We searched for the biaxial strain in the (001) plane that brought the volume per atom of CuS (P4_2/mmc) to 17.87 Å³, within 0.04 Å³, using PET-MAD-S 1.6 calculations in UPET. Calculations were possible only at 0, +1, +2 and +3 %, so the search was restricted to these settings.

The first run, at +2 %, gave 18.13 Å³. Because stretching a crystal usually gives it more volume, a value that was too high pointed towards 0 %. The run at 0 % gave 17.66 Å³.

A linear estimate from the last two runs put the target at about +0.9 %, so we ran at +1 %, the closest setting available. It gave 17.89 Å³. This met the requirement, and no further runs were made.